The search covered 13 crystals that contain scandium, and the aim was a band gap of 1.17 eV, within 0.05 eV. The band gap was obtained for each candidate in turn with HSEsol in VASP 6.6.1. The atomic positions and cells had been relaxed with rev-vdW-DF2 before the present calculations were made. The table below lists the mean atomic mass of the candidates, which was known before the search began.

```
candidate            mean atomic mass (u)
ScNbPb2O6 (Pmm2)                       65
Sc2Ge2Se5 (P-3m1)                      70
Sc2SnTe4 (R3m)                        103
ScGaGe2Te5 (P3m1)                     100
ScGeSb3Te7 (P3m1)                     115
Sc2GeSb2Te7 (P-3m1)                   108
Sc2Ge2Te5 (P-3m1)                      97
ScSnSbTe4 (R3m)                       114
Sc2GeSb2S7 (P-3m1)                     53
Sc2SnTe4 (R-3m)                       103
Sc4GeTe7 (P-3m1)                       95
Sc2GeSb2Se7 (P-3m1)                    80
ScGe2SbS5 (P3m1)                       52
```

In choosing among the candidates, use was made of earlier results for crystals that contain scandium: those with a higher mean atomic mass had mostly shown a smaller band gap. A first calculation, for Sc2GeSb2Te7, gave a band gap of 0.54 eV. Too low a value led to Sc4GeTe7, whose mean atomic mass of 95 u was lower. The calculation gave 1.08 eV. The value lay below the target. The next candidate therefore had a lower mean atomic mass: Sc2GeSb2Se7, with 80 u, which gave 0.67 eV. With Sc2GeSb2Se7, the search moved away from the target, contrary to the rule of thumb. The mean atomic mass clearly did not account for everything, and the search continued. As the value was below the target, ScNbPb2O6 was calculated next, having a lower mean atomic mass, 65 u. It gave 3.46 eV. By a linear estimate through the last two results, the target lay at a mean atomic mass of about 77 u. Of those not yet calculated, Sc2Ge2Se5, at 70 u, came closest. It gave 1.15 eV. This crystal matched the target, and the search was complete after five runs.